**Looking through crystals that contain magnesium for a crystal with a given minimum direct gap**

This search asks which of 12 crystals that contain magnesium reaches a minimum direct gap of 3.3 eV, within 0.1 eV. The minimum direct gap is computed for a single candidate at each step, with LDA in Quantum ESPRESSO 7.5. We took structures that had already been relaxed with PBEsol.

For every candidate, the mean atomic mass is already known and listed here.

```
candidate           mean atomic mass (u)
MgAs2O6 (P4_2/mnm)                    30
MgAs2O6 (Cmmm)                        30
Mg2SiO4 (spinel)                      20
Mg3AsP (Pmm2)                         36
MgGeAs2 (I-42d)                       62
MgCdS2 (P3m1)                         50
MgTaNbO6 (P4_2nm)                     44
MgScGaO4 (Imma)                       29
MgZnO2 (Pmn2_1)                       30
MgScGaO4 (R3m)                        29
Mg3HgSeS3 (P3m1)                      56
Mg3Cd3P4 (P-42m)                      53
```

Earlier results give us a hint for crystals that contain magnesium. Those whose mean atomic mass is higher mostly have a minimum direct gap that is smaller, so we pick candidates with that in mind.

We start with Mg3HgSeS3, whose minimum direct gap comes out as 1.1 eV. With the result below the target, the next choice is Mg3AsP, which has a lower mean atomic mass of 36 u. Its result is 1.1 eV. Too low. We move to MgScGaO4 (Imma), whose mean atomic mass is lower at 29 u, and get 3.3 eV. That meets the target of 3.3 eV, and this crystal is the one we were after.